We want to know at what share of C replaced by Ge the mean nearest-neighbour distance of SiC (zinc blende) comes to 2.15 Å, give or take 0.03 Å. To find out, we run PET-MAD-S 1.6 in UPET. The settings we are able to run are 0, 25, 50, 75 and 100 %, and no others.

Our starting point is 0 %, with a result of 1.89 Å. The first run, at the outermost setting, gave a value that is too low. With that, the search can only move in one direction. Next comes 50 %, with a result of 2.06 Å. Drawing a straight line through the last two results, the target lies near 76 %. The nearest available setting, 75 %, gives 2.14 Å. That is close enough to 2.15 Å, and the search ends after three runs.